In this exercise we look among 8 crystals with the spinel structure that contain sulfur for one with a net spin moment per atom of 0.38 μB, within 0.02 μB. The net spin moment per atom is calculated for one candidate at a time with PBEsol in Quantum ESPRESSO 7.5. Earlier calculations already give the volume per atom for each candidate, as listed in the following table.

| candidate | volume per atom (Å³) |
|---|---|
| Mn2ZnS4 | 15.97 |
| Cr2HgS4 | 18.76 |
| Ti2FeS4 | 17.13 |
| ZnCr2S4 | 17.22 |
| MnCr2S4 | 17.67 |
| V2CuS4 | 16.27 |
| Cr2CdS4 | 18.72 |
| ZnFe2S4 | 15.37 |

For crystals with the spinel structure that contain sulfur, earlier results suggest that a larger volume per atom mostly goes with a larger net spin moment per atom. This trend helps us decide which candidate to try next. We begin the search with MnCr2S4, obtaining a net spin moment per atom of 1.57 μB. The result lies above the target. Following the rule of thumb, we pick a crystal whose volume per atom is smaller, namely ZnFe2S4 (15.37 Å³), and obtain 0.29 μB. Because the value is below the target, we look for a larger volume per atom and take V2CuS4 (16.27 Å³). Its result is 0.38 μB. This crystal is therefore the one we were looking for, and the search ends here.